The question addressed here is at which pressure the lattice parameter a of FeCo3Ge (Cmcm) comes to 3.942 Å within 0.002 Å. Calculations with PBEsol in the unnamed code provide the answer. Calculations are available only at the settings 0, 2, 4 and 6 GPa.

The opening run is made at 4 GPa and gives 3.933 Å.
It is known that pressure usually shortens the lattice parameters. As the result so far is too low, the search moves to 2 GPa, where the value is 3.943 Å.
This value lies within the tolerance of the target, so the search stops here.
The runs, interpolated, indicate that 3.942 Å is met exactly at about 2.20 GPa.